## Selection among crystals of space group P4/nmm that contain oxygen by minimum direct gap

Which of 10 crystals of space group P4/nmm that contain oxygen has a minimum direct gap of 0.979 eV, within 0.200 eV? The minimum direct gap is calculated with HSE06@PBE in GPAW, one candidate at a time. The structures were not relaxed with the method used here but were obtained earlier with r2SCAN+D3(BJ). The search is guided by the mean atomic mass, which is known for all candidates:

```
candidate  mean atomic mass (u)
CdSnO2                    65.78
LiHO                       7.98
LaIO                      93.94
BiIO                     117.29
BaO                       76.66
Bi2Se2O                  118.38
Bi2Te2O                  137.83
ZnSnO2                    54.02
PbO                      111.60
BiBrO                    101.63
```

For crystals of space group P4/nmm that contain oxygen, earlier results suggest that a higher mean atomic mass usually comes with a smaller minimum direct gap, so the choice follows that trend. The calculation for LiHO, the first candidate, gives a minimum direct gap of 6.185 eV. A candidate with a higher mean atomic mass should bring the value down. The next one is BiIO, whose mean atomic mass is 117.29 u, and it gives 2.612 eV. This is too high, so a crystal with a higher mean atomic mass is taken next: Bi2Te2O, with 137.83 u. It gives 1.032 eV. This matches the target of 0.979 eV within the tolerance. The crystal sought has been found.